For TiO2 (P4_2/mnm), we looked for the pressure at which the mean nearest-neighbour distance was 1.9226 Å, give or take 0.0010 Å. We ran PBEsol in Quantum ESPRESSO at one setting after another. We could only run calculations at 0, 3, 6 and 12 GPa, so we limited the search to these settings.

At 0 GPa, the first calculation gave 1.9432 Å. We were too high at this stage. Since pressure usually brings the atoms closer together, we moved to 3 GPa, on the side that should correct this. That run gave 1.9380 Å. We drew a straight line through the last two results. It crossed the target at about 11.9 GPa, so we ran the nearest available setting, 12 GPa, and got 1.9231 Å. This met the target of 1.9226 Å within the tolerance, so we stopped.